Calculations with PBE+D3(BJ) in VASP serve to find the pressure that brings the volume per atom of CuO (P6_3/mmc) to 11.52 Å³, to within 0.05 Å³. Calculations are available only at 0, 1.5, 3 and 4.5 GPa, so the answer must be chosen from these settings.

A first calculation at 3 GPa yields 11.81 Å³. Because pressure lowers the volume per atom, a value that is too high calls for a move to 4.5 GPa. That setting gives 11.53 Å³. With this result inside the tolerance, the search stops.